### Electron affinity across films that contain oxygen and the search for a target value

Among 15 films that contain oxygen, I looked for one with an electron affinity of 4.3 eV to within 0.2 eV. The calculations were done with HSE06@PBE in GPAW, one candidate at a time. I should mention that the geometries were relaxed with LDA before these calculations were done.

From earlier calculations, the band gap of each candidate is already known. Here they are:

<table>
<tr><th>candidate</th><th>crystal structure</th><th>film</th><th>band gap (eV)</th></tr>
<tr><td>AlGaO3(11-20)</td><td>R3c</td><td>4.9 Å</td><td>3.84</td></tr>
<tr><td>Zr2TeSO2(100)</td><td>P2_1</td><td>11.6 Å</td><td>2.08</td></tr>
<tr><td>HfSnO4(100)</td><td>Cmmm</td><td>13.4 Å</td><td>3.25</td></tr>
<tr><td>TaNO(001)</td><td>P2_1/c</td><td>5.1 Å</td><td>3.26</td></tr>
<tr><td>ZrO2(100)</td><td>Pca2_1</td><td>5.2 Å</td><td>5.67</td></tr>
<tr><td>ZnSnO3(001)</td><td>C2/m</td><td>17.4 Å</td><td>3.14</td></tr>
<tr><td>Al2O3(0001)</td><td>R-3c</td><td>8.6 Å</td><td>6.38</td></tr>
<tr><td>Li2HfO3(100)</td><td>C2/m</td><td>4.7 Å</td><td>5.93</td></tr>
<tr><td>Si2N2O(010)</td><td>Cmc2_1</td><td>11.0 Å</td><td>4.65</td></tr>
<tr><td>YAlO3(11-20)</td><td>P3m1</td><td>9.9 Å</td><td>4.39</td></tr>
<tr><td>MgCd3O4(10-10)</td><td>–</td><td>12 Å, Mg at the surface</td><td>1.57</td></tr>
<tr><td>ZrSi3O8(010)</td><td>Cmmm</td><td>9.4 Å</td><td>4.53</td></tr>
<tr><td>NbAlO4(010)</td><td>Cmmm</td><td>12.9 Å</td><td>3.57</td></tr>
<tr><td>ZrSO(001)</td><td>P2_13</td><td>11.3 Å</td><td>3.17</td></tr>
<tr><td>Li2ZrMoO6(11-20)</td><td>R-3</td><td>5.1 Å</td><td>5.33</td></tr>
</table>

What helps here is that, for films that contain oxygen, earlier results show a larger band gap mostly going with a smaller electron affinity. I picked candidates on that basis. The first candidate was MgCd3O4(10-10), with an electron affinity of 4.7 eV. Since the result is above the target, I moved to a larger band gap and took ZnSnO3(001) (3.14 eV), which gave 6.0 eV. The result for ZnSnO3(001) did not follow the rule of thumb and moved away from the target. The band gap is clearly not the only thing that matters, so I kept going. Since the result is above the target, I moved to a larger band gap and took Si2N2O(010) (4.65 eV), which gave 2.8 eV. Drawing a straight line through the last two results, the target should lie near a band gap of 3.94 eV. The closest remaining candidate is AlGaO3(11-20) (3.84 eV), which gave 4.3 eV. That matches the target of 4.3 eV within the tolerance, so this is the crystal I was looking for. It took four runs to find it.